For Pd (fcc), we look for the pressure that brings the volume per atom to 14.26 Å³, allowing a deviation of 0.03 Å³, and we do so by running PET-OMAD-S calculations in UPET. In answering this, we are restricted to the settings at which a run can be made, namely 0, 2, 4, 6 and 8 GPa.

Our first run is made at 8 GPa and returns 14.01 Å³.
We know that pressure lowers the volume per atom. With the current value too low, this points us toward 6 GPa, and the run there gives 14.14 Å³.
A linear estimate from the last two runs places the target near 4.2 GPa. The nearest setting we can use is 4 GPa, and there the calculation gives 14.27 Å³.
At 4 GPa we have 14.27 Å³, close enough to 14.26 Å³, and the search is complete after three runs.